This example asks at which pressure the lattice parameter a of Ge11Sn5 (P3m1) equals 4.1906 Å, to within 0.0030 Å. We answer it by calculations in VASP with r2SCAN. Calculations are available only at the following settings: 0, 1, 2 and 3 GPa.

We start at 0 GPa and obtain 4.2127 Å. The value so far is too high. Since pressure usually shortens the lattice parameters, the next setting should lie on the side this indicates, so we try 1 GPa. It gives 4.1893 Å. With this, the target of 4.1906 Å is met within the tolerance, and the search is complete.